We looked for the biaxial strain in the (100) plane at which the density of TaW3Si3Ge (Pmm2) comes to 12.43 g/cm³, give or take 0.01 g/cm³. All runs were done with PBEsol in VASP 6.6.1. Runs exist for -2.4, -1.6, -0.8 and 0 % and for no other settings.

The first run, at 0 %, gives 12.33 g/cm³.

So far the result is too low. We know that stretching a crystal usually lowers its density, so the search moves to -1.6 %. That run gives 12.51 g/cm³.

Going by a straight line through the last two runs, the target should be at about -0.89 %. Running at the nearest setting, -0.8 %, gives 12.43 g/cm³.

This is close enough to the target of 12.43 g/cm³, and the search ends after three runs.